### Searching among crystals that contain sulfur for a given density

Among 16 crystals that contain sulfur, we seek one whose density is 3.089 g/cm³, to within 0.300 g/cm³. Each candidate is calculated in turn with PBE, using Quantum ESPRESSO 7.5. For all candidates, the mean atomic mass is known in advance. The values are as follows.

```
candidate	structure	mean atomic mass (u)
Zn7CdS8	P3m1	52
Sc2MnS4	spinel	39
ZrS2	fluorite	52
Mg3HgS4	P3m1	50
Hf2S	P6_3/mmc	130
MnCoSO	Cm	40
Mg2HgSn2S5	I4/mmm	65
CsLi3S2	P-3m1	36
Hg8Te6SeS	Pmm2	155
Zn2Cd3S5	R3m	63
SnPb4Se3S2	R-3m	125
MgHg5Se3S3	P3m1	113
Cd4Hg4Te6SeS	Pmm2	133
PdPtS2	P2/m	91
Li2ZnSnS4	I-4	41
PtS	P4_2/mmc	114
```

The choice is guided by a tendency seen in earlier results for crystals that contain sulfur: a higher mean atomic mass mostly goes with a higher density.

For MgHg5Se3S3, the first candidate, the density is found to be 6.684 g/cm³.

Too high a value calls for a lower mean atomic mass. The next candidate is Zn7CdS8, at 52 u, and it yields 4.122 g/cm³.

The result exceeds the target. We therefore turn to Sc2MnS4, whose mean atomic mass is lower at 39 u, and obtain 3.044 g/cm³.

The result matches the target of 3.089 g/cm³ within the tolerance, so this is the crystal we were looking for.